The question to be answered is at which biaxial strain in the (11-20) plane the strain normal to the plane of AlGa3In2N6 (P3m1) reaches 0.973 %, within 0.100 %. It is answered by calculations with PBE in VASP. Calculations can be carried out at the following settings only: -1.6, -0.8, +0.8 and +1.6 %.

A first run is made at +1.6 %, and a value of -1.012 % is obtained. It is known that a crystal that is stretched in a plane usually gets thinner across it. With the current value too low, the setting is therefore moved to +0.8 %, and -0.529 % is obtained. Drawing a straight line through the two most recent results places the target at about -1.69 %. The calculation is carried out at -1.6 %, the setting closest to this, giving 1.206 %. Since the target falls between the values obtained at -1.6 % and +0.8 %, an intermediate setting, -0.8 %, is chosen. The result is 0.578 %. Between -1.6 % and -0.8 %, which are neighbours among the available settings, the result passes through 0.973 %. Neither value is within the tolerance, however. The setting -1.6 % comes closest, giving 1.206 %. If a straight line is drawn between the two results, the target is met at about -1.30 %.